### Locating the biaxial strain in the (001) plane at which CO2 (P4_12_12) attains a prescribed effective electron mass

This section follows a search for the biaxial strain in the (001) plane that gives CO2 (P4_12_12) an effective electron mass of 0.895 mₑ, within 0.009 mₑ, the effective electron mass being calculated with r2SCAN in VASP. The calculations, however, can be carried out only at the settings -3.6, -2.4, -1.2 and 0 %, and the answer must therefore be sought among these values.

Starting at 0 %, one obtains 0.917 mₑ. The search began at an end of the available settings, where the result proved too high. With every remaining option on the opposite side, the natural next step was −2.4 %, and it produced 0.845 mₑ. Drawing a straight line through the last two points, one expects the target near −0.7 %. The run at −1.2 %, the nearest setting to this, yields 0.871 mₑ. With −1.2 % and 0 % adjacent among the available settings and their results lying on opposite sides of 0.895 mₑ, no setting remains that could satisfy the tolerance. The nearest result, 0.917 mₑ, comes from 0 %. A linear estimate between the two suggests that the target would be met at about −0.6 %.

A complete record of the runs, listed in the order of their execution, is given in the table below.

| strain (%) | electron mass (mₑ) |
|---|---|
| 0 | 0.917 |
| −2.4 | 0.845 |
| −1.2 | 0.871 |